**Locating the biaxial strain in the (11-20) plane at which SiC (P6_3mc) attains a target mean nearest-neighbour distance**

For SiC (P6_3mc), the biaxial strain in the (11-20) plane required for a mean nearest-neighbour distance of 1.880 Å within 0.003 Å is located by successive EDIP runs in LAMMPS. Calculations are available only at the following settings: -2.4, -1.2, 0, +1.2 and +2.4 %.

Starting at 0 %, the calculation returns 1.889 Å. The current value is too high. Since stretching a crystal usually moves its atoms apart, the next run uses −1.2 % and gives 1.872 Å. The search ends without a match. Adjacent settings −1.2 % and 0 % bracket the target of 1.880 Å, yet both results fall outside the tolerance. The nearest result is 1.872 Å, from −1.2 %, and a straight line between the two reaches the target near −0.6 %.